### Identifying, among crystals that contain indium, a crystal with a specified formation energy

The search covers 13 crystals that contain indium, of which one with a formation energy of -0.24 eV/atom, to within 0.03 eV/atom, is required. Each candidate is calculated individually with PBEsol in Quantum ESPRESSO. Previous calculations supply the following values of the mean nearest-neighbour distance for the candidates.

| candidate | mean nearest-neighbour distance (Å) |
|---|---|
| Al2In3P4N (R3m) | 2.3075 |
| Ti2In3Au3 (Amm2) | 2.8407 |
| Sc3AlInN5 (I4mm) | 2.1282 |
| Ga2InSb2P (I-4m2) | 2.5631 |
| InBN2 (P3m1) | 1.7008 |
| GaInAs2 (R3m) | 2.5004 |
| AlGaIn2N4 (P3m1) | 1.9922 |
| Al2InAsP2 (P3m1) | 2.4272 |
| InCdPtPb (F-43m) | 3.0270 |
| YInMoSiS8 (I-4m2) | 2.2546 |
| InNi2Au2Pd2Ge (P3m1) | 2.5807 |
| Mg2InN (R-3m) | 2.3954 |
| AlInAsP (Pmm2) | 2.4498 |

Previous results for crystals that contain indium indicate that the formation energy is mostly higher where the mean nearest-neighbour distance is larger. This relation informs the selection.

For Al2InAsP2, the first candidate, the calculation yields -0.39 eV/atom. Being too low, this value points to a crystal with a larger mean nearest-neighbour distance. Ga2InSb2P, with 2.5631 Å, is calculated next and gives -0.11 eV/atom. Drawing a straight line through the two most recent results, the target corresponds to a mean nearest-neighbour distance of approximately 2.5000 Å. The closest remaining candidate is GaInAs2, at 2.5004 Å, which gives -0.23 eV/atom. With this value, the crystal meets the target of -0.24 eV/atom and the search is complete after three runs.